This part searches for a value of the strain along [11-20] under uniaxial stress that brings the transverse strain of Zr3HfWC5 (R3m) to 0.8 %. Results within 0.1 % count as a match. The method is PET-OMAD-S, and the program is UPET. Results can be computed for -3, -1.5, +1.5 and +3 %, but not for any other setting.

The search begins at +1.5 %. Here the result is -0.4 %. So far the result is too low. Since a crystal that is stretched in one direction usually shrinks across it, the next setting should be -1.5 %. The run with -1.5 % gives 0.4 %.

A linear estimate from the last two runs puts the target near -3.0 %. The closest setting I can use is -3 %. The result there is 0.7 %. This value is close enough to 0.8 %. No further runs are needed.